The objective is to find, among 8 crystals that contain nitrogen, a crystal whose maximum zone-centre phonon frequency without LO shift is 1083.81 cm⁻¹ within 10.00 cm⁻¹. Each candidate is calculated separately with vdW-DF-cx in SIESTA. The candidates and their mean nearest-neighbour distance, as obtained in earlier calculations, are listed in the table below.

```
candidate,mean nearest-neighbour distance (Å)
ScInN2 (R3m),2.112
Al2PN (R3m),2.044
Sc2AlN3 (I-4m2),2.020
HfN (rock salt),2.260
NbN (rock salt),2.200
ZnGeN2 (P3m1),1.894
HfPN3 (Amm2),1.745
Zn2IN (P3m1),2.154
```

Within crystals that contain nitrogen, earlier results show a lower maximum zone-centre phonon frequency without LO shift for most of those with a larger mean nearest-neighbour distance. This serves as a guide in choosing among the candidates.

The initial candidate is ScInN2, which gives 582.59 cm⁻¹. To raise the result, the next crystal has a smaller mean nearest-neighbour distance: HfPN3, at 1.745 Å. Its calculation gives 1088.24 cm⁻¹. This is the crystal that was sought, and the search ends.